# Target change in volume per atom: a search through rhodium-doped crystals

Goal: among 9 rhodium-doped crystals, a crystal with a change in volume per atom of -0.827 % (within 0.080 %). Each candidate was run singly with PET-OMAD-S in UPET 0.3.1. Values of distance to the site's neighbours from earlier calculations, one per candidate:

```
candidate  crystal structure                      defect  mean distance to neighbours (Å)
Ag                       fcc  Rh-doped, cell of 27 atoms                             2.84
TaC                rock salt  Rh-doped, cell of 32 atoms                             2.19
BaSi2                   Pnma  Rh-doped, cell of 24 atoms                             2.49
TiN                rock salt  Rh-doped, cell of 32 atoms                             2.12
CuInS2                 I-42d  Rh-doped, cell of 32 atoms                             2.29
InCuSe2                I-42d  Rh-doped, cell of 32 atoms                             2.40
TiIrO4                  Cmmm  Rh-doped, cell of 24 atoms                             1.98
Ge                   diamond  Rh-doped, cell of 32 atoms                             2.35
Au5Sn                    R32  Rh-doped, cell of 24 atoms                             2.86
```

Previous results for rhodium-doped crystals had shown that the change in volume per atom was mostly smaller where the distance to the site's neighbours was larger. This was used to pick candidates. A first calculation on Rh-doped TiIrO4 gave a change in volume per atom of -0.358 %. To bring the value down toward the target, a larger distance to the site's neighbours was tried: Rh-doped TiN, at 2.12 Å, which gave 0.527 %. Against the rule of thumb, the value for Rh-doped TiN moved further from the target. So the distance to the site's neighbours was not the only factor, and the search continued. Result too high. Moved to a larger distance to the site's neighbours with Rh-doped BaSi2 (2.49 Å): -0.679 %. Since the value was too high, the next candidate needed a larger distance to the site's neighbours. Rh-doped Ag, at 2.84 Å, was run and gave -0.785 %. The value fell within the tolerance, so the search ended with this crystal.